Calculations with PBEsol, run in VASP, are used to find the strain along [001] under uniaxial stress that brings the minimum direct gap of RbGeI2Br (Cm) to 0.774 eV, allowing 0.009 eV either way. Any answer has to come from a short list, since runs are available at 0, +1.2, +2.4 and +3.6 % and nowhere in between.

The opening run is made at 0 % and returns 0.731 eV.

The search began at an extreme setting, and the result came out too low. That leaves settings on one side only. Trying +1.2 % next gives 0.778 eV.

That lies within the tolerance, and no further runs are needed.

Between the runs, an interpolation puts exactly 0.774 eV at about +1.10 %.